## Biaxial strain in the (100) plane required for a given mean nearest-neighbour distance in NiPtGe2 (Pm)

Calculations with PET-OMat-S in UPET locate the biaxial strain in the (100) plane that brings the mean nearest-neighbour distance of NiPtGe2 (Pm) to 2.444 Å, within 0.001 Å. Results are available solely for -2.4, -1.2, 0, +1.2 and +2.4 %.

The first run, at 0 %, gives 2.438 Å. The result is too low, and because stretching a crystal usually moves its atoms apart, the correction points toward +2.4 %. The run there gives 2.449 Å. A linear estimate places the target at about +1.3 %. The run at the nearest setting, +1.2 %, yields 2.444 Å. This is within the tolerance of the target, and the search ends.